Finding the pressure that gives ZnS (P6_3mc) a chosen lattice parameter c

This search looks for the pressure that gives ZnS (P6_3mc) a lattice parameter c of 24.501 Å, to within 0.040 Å. Each run is a SevenNet-0+D3(BJ) calculation in SevenNet. The possible settings are 0, 2, 4, 6 and 8 GPa. Values between them were not calculated.

The first run, at 0 GPa, gives 24.887 Å. The result so far was too high. Since pressure usually shortens the lattice parameters, the next run used 2 GPa. It gave 24.680 Å. By a linear estimate, the target lies at about 3.7 GPa. The run is made at 4 GPa, the nearest possible setting. It yields 24.493 Å. The value is within the tolerance of the target, so the search stopped.

The runs are collected in the table below. They are listed in the order in which they were carried out.

```
pressure (GPa)   c (Å)
0               24.887
2               24.680
4               24.493
```